Calculations with PBEsol in VASP are used to find the biaxial strain in the (001) plane that brings the minimum direct gap of Si5SnC6 (Pm) to 1.05 eV within 0.01 eV. Calculations are available only at the following settings: -1.5, -0.75, 0, +0.75 and +1.5 %.

A first calculation at 0 % yields 1.09 eV. The value is too high, and one run alone does not indicate the direction of change. A second run at +1.5 % gives 1.19 eV. Using a linear estimate from the last two runs, the target lies at about -0.60 %. The nearest available setting, -0.75 %, gives 1.04 eV. This is within the tolerance of the target, and the search ends.

The following table records all runs described above, in chronological order.

```
strain (%)  minimum direct gap (eV)
0                              1.09
1.5                            1.19
-0.75                          1.04
```